Which biaxial strain in the (001) plane puts the strain normal to the plane of AlB2N3 (Cm) at −2.52 %, allowing 0.30 % either way? Runs with LDA in SIESTA provide the answer. Runs were possible at a fixed set of values, namely -2.4, -1.2, +1.2 and +2.4 %.

The search begins at −2.4 %, which gives 3.19 %. So far the value is too high. Physics tells us that a crystal that is stretched in a plane usually gets thinner across it. That points the search toward +1.2 %. The run there gives −1.26 %.

Drawing a straight line through the last two results points to about +2.2 %. The closest setting we can use is +2.4 %. It gives −2.36 %. This result is close enough to the target of −2.52 %. The search is over after three runs.